# Crystals of space group Fm-3m screened for a given maximum zone-centre phonon frequency without LO shift

Among 14 crystals of space group Fm-3m, we looked for a crystal with a maximum zone-centre phonon frequency without LO shift of 952.3 cm⁻¹, within 30.0 cm⁻¹. Each candidate was calculated separately with PET-MAD-S 1.6+D3(BJ) in UPET 0.3.1.

The table below gives the volume per atom for each candidate, taken from calculations made earlier.

```
candidate  volume per atom (Å³)
Cs2PdBr6                  32.96
Ba2YNbO6                  14.99
Cs2GeF6                   19.66
Rb2PtI6                   38.61
V2CdO6                    11.19
Rb2TaNbS6                 22.89
Ca2ZrSnO6                 13.32
Cs2PdCl6                  29.20
Ba2TaBiO6                 15.74
Cs2SnI6                   43.03
Ba2TiPbO6                 14.10
Cs2SnF6                   20.82
Ba2SnPbO6                 14.87
Na2TaNbS6                 22.19
```

Earlier results for crystals of space group Fm-3m showed that those with a larger volume per atom mostly had a lower maximum zone-centre phonon frequency without LO shift, and this guided the choice of candidates.

1. First, Ba2YNbO6 was calculated, giving a maximum zone-centre phonon frequency without LO shift of 795.9 cm⁻¹.
2. Because the last result was too low, V2CdO6, with a smaller volume per atom of 11.19 Å³, was calculated next and gave 949.2 cm⁻¹.

This crystal met the requirement, and no further candidates were checked.